### Finding the wanted mean nearest-neighbour distance among crystals that contain oxygen

The question is which of 9 crystals that contain oxygen has a mean nearest-neighbour distance of 2.14 Å, within 0.01 Å. I calculate the mean nearest-neighbour distance with r2SCAN in VASP, one candidate at a time. I start from the known mean atomic mass of the candidates, listed here.

```
candidate,structure,mean atomic mass (u)
HfSi2GeO8,P-1,36
SnSbO4,I-4m2,51
CaSn2PbO6,P4/mmm,58
Ba2TiSnO6,Pmm2,54
TaVO4,P-4m2,49
AlIn3O6,Cm,47
IrRuMo2O8,P2/m,51
LiTaO3,cubic perovskite,47
MgAl4CdO8,F-43m,27
```

For crystals that contain oxygen, earlier results show the mean atomic mass and the mean nearest-neighbour distance mostly rising together. I use this to pick the next candidate. My first calculation is for TaVO4 and gives 1.99 Å. Too low, so I move to a higher mean atomic mass. CaSn2PbO6 has 58 u and comes out at 2.19 Å. A linear estimate places the target at a mean atomic mass near 56 u. Among the remaining crystals, Ba2TiSnO6 with 54 u is closest. It gives 2.14 Å. That is within the tolerance, so this is the crystal the search was for.